The question is at what biaxial strain in the (001) plane the density of MnAlCo2 (Heusler) equals 7.479 g/cm³, give or take 0.009 g/cm³. Each run is a PBEsol calculation in GPAW 26.7.0. Calculations can be done at -1.5, -0.75, 0, +0.75 and +1.5 % and at no other setting.

Run one is at 0 % and yields 7.401 g/cm³. The value so far is too low. Since stretching a crystal usually lowers its density, the next setting to try is −0.75 %. It gives 7.443 g/cm³. A straight line through the last two runs reaches the target at about −1.39 %. The nearest available setting is −1.5 %, which gives 7.484 g/cm³. That matches 7.479 g/cm³ within the tolerance, so no more runs are needed.

Here are the runs from this text, listed in order.

```
strain (%)  density (g/cm³)
0                     7.401
−0.75                 7.443
−1.5                  7.484
```